Using LDA in CP2K, we look for the biaxial strain in the (001) plane at which AlBN2 (P-4m2) reaches a minimum direct gap of 3.229 eV, allowing a deviation of 0.020 eV. We cannot choose the setting freely, because runs are possible only at -3.6, -2.4, -1.2 and 0 %.

The search begins at 0 %, where the value is 3.013 eV. Since the first run, made at the end of the range, gave a value that was too low, every setting that could raise it lies on the same side. We take -1.2 % next and find 3.115 eV. From a straight line through the two latest points, the target should lie near -2.5 %. The closest setting available, -2.4 %, yields 3.225 eV. This is within the tolerance of the target, so the search ends here.